For BaTiO3 (R3m), the strain normal to the plane should reach -0.42 %, within 0.05 %. The task is to find the biaxial strain in the (11-20) plane at which this happens. Each run is a BEEF-vdW calculation in VASP. The calculations can only be done at -1.6, -0.8, +0.8 and +1.6 %.

A first run is made at -0.8 %. It gives 0.30 %. So far the result is too high. Since a crystal that is stretched in a plane usually gets thinner across it, the next setting should be +0.8 %. The run with +0.8 % gives -0.29 %. The last step was in the right direction. More of the same change is needed. The run at +1.6 % gives -0.52 %. The settings +0.8 % and +1.6 % are neighbours. The target of -0.42 % lies between their results. Neither result is within the tolerance. The closest one is +1.6 %, with -0.52 %. A straight line between the two results reaches the target at about +1.25 %.